Here the question is which of 10 films with (11-20) faces has an ionisation energy of 6.7 eV, within 0.1 eV. To answer it, I calculate the ionisation energy with LDA in Quantum ESPRESSO, one crystal at a time. The crystal structures used here had already been relaxed with PBEsol.

Earlier calculations give the band gap of each candidate, listed in the table below.

| candidate | crystal structure | film | band gap (eV) |
|---|---|---|---|
| BN(11-20) | wurtzite | 6.4 Å | 3.503 |
| InGaZnO4(11-20) | R3m | 8.3 Å | 1.371 |
| NaSbTeSe(11-20) | R3m | 10.6 Å | 0.776 |
| Pb2TeS(11-20) | R-3m | 8.7 Å | 0.992 |
| TiSiC2(11-20) | P6_3mc | 8.1 Å | 0.598 |
| CdS(11-20) | – | 8 Å, S at the surface | 1.730 |
| InAuTe2(11-20) | P3m1 | 9.1 Å | 0.843 |
| GaBP2(11-20) | P3m1 | 7.0 Å | 0.863 |
| MgZnHgS3(11-20) | P3m1 | 7.9 Å | 1.734 |
| CdPbTe2(11-20) | R-3m | 8.8 Å | 0.444 |

Earlier results for films with (11-20) faces show that those with a larger band gap mostly have a higher ionisation energy. I use this to guide my choice.

For GaBP2(11-20), the first crystal I calculate, the result is 5.4 eV.

That is too low, so I turn to a crystal with a larger band gap: MgZnHgS3(11-20), whose band gap is 1.734 eV. It gives 6.2 eV.

Since the value is too low, I choose a crystal with a larger band gap, namely BN(11-20) at 3.503 eV. Its result is 6.8 eV.

This is the crystal I was looking for, so the search ends here.